# Tuning the minimum direct gap of Al2Ga2As3P (P-4m2) by biaxial strain in the (001) plane

This experiment determines, with r2SCAN in the unnamed code, the biaxial strain in the (001) plane at which Al2Ga2As3P (P-4m2) has a minimum direct gap within 0.004 eV of 1.594 eV. The available settings are limited to -1, -0.5, 0, +0.5 and +1 %, and each run uses one of these.

Run 1, at 0 %, gives 1.609 eV. This is too high. As the direction is not yet known, a second run is made at −1 %, giving 1.633 eV.

On a linear estimate the target lies at about +0.62 %. Of the settings available, +0.5 % is nearest. It gives 1.595 eV. That lies within the tolerance, and no further runs are needed.